Among 14 crystals that contain silicon, we look for a Debye temperature of 490.75 K, allowing a tolerance of 10.00 K. The Debye temperature is computed with r2SCAN in VASP 6.6.1, one candidate at a time. The table below lists the mean nearest-neighbour distance of the candidates, as obtained in earlier calculations.

| candidate | mean nearest-neighbour distance (Å) |
|---|---|
| Si5C (P3m1) | 2.13 |
| Ca2Si (antifluorite) | 3.10 |
| SnSiO3 (cubic perovskite) | 1.99 |
| CoSiGe (P4/mmm) | 2.35 |
| Si6GeSn (R3m) | 2.41 |
| NiSi2 (fluorite) | 2.33 |
| Co3PtSi4 (R3) | 2.34 |
| CaSi2 (P4_132) | 2.61 |
| Zr2SiGeO8 (I-4m2) | 1.76 |
| HfSi2SnO8 (Cmmm) | 1.84 |
| Al2InSi3C3N3 (P31m) | 1.86 |
| Y2Si2O7 (C2/m) | 1.74 |
| SiGe4Sn3 (P-43m) | 2.52 |
| Co3PdSi4 (R3) | 2.33 |

Earlier results for crystals that contain silicon show that those with a larger mean nearest-neighbour distance mostly have a lower Debye temperature. This tendency guides the choice among the candidates.

1. Starting with CaSi2, we obtain a Debye temperature of 378.90 K.
2. Since the result is too low, the next candidate should have a smaller mean nearest-neighbour distance. We choose Co3PtSi4, with 2.34 Å, and obtain 470.61 K.
3. This is too low, so a crystal with a smaller mean nearest-neighbour distance comes next: NiSi2, whose mean nearest-neighbour distance is 2.33 Å. It gives 493.53 K.

The search thus ends with this crystal, which meets the target within the tolerance.